An elastic constant C33 of 138.99 GPa, within 20.00 GPa, is wanted from one of 11 crystals that contain aluminium. Calculations with PET-OMAD-S in UPET test the candidates one after another. The table below shows the volume per atom of each candidate, as found in earlier calculations.

| candidate | volume per atom (Å³) |
|---|---|
| SrAlSnH (P3m1) | 21.407 |
| AlWMo2 (P4_2/mmc) | 14.989 |
| CaAl2Se4 (I-4) | 25.319 |
| CaAl2C2 (P-3m1) | 12.829 |
| Y3Sc2AlN6 (P3m1) | 12.216 |
| Nb3AlPtMo3 (R3) | 15.967 |
| ScAlN2 (P-4m2) | 12.266 |
| Ti2Al5Mo (P4/mmm) | 15.338 |
| YSc3Al3N7 (R3m) | 10.347 |
| AlAgSiSe4 (I-4) | 23.716 |
| Al4SbAsN2 (P-42m) | 16.532 |

Earlier results on crystals that contain aluminium show volume per atom and elastic constant C33 moving in opposite directions in most cases. So a larger volume per atom points to a lower elastic constant C33. CaAl2Se4 is tried first. Its elastic constant C33 is 22.55 GPa. The value is too low. Next comes SrAlSnH, whose volume per atom is smaller, at 21.407 Å³. It gives 45.23 GPa. That is too low. So we take a crystal with a smaller volume per atom: Al4SbAsN2, at 16.532 Å³. It gives 146.85 GPa. The target was 138.99 GPa, and this crystal meets it. We stop after three runs.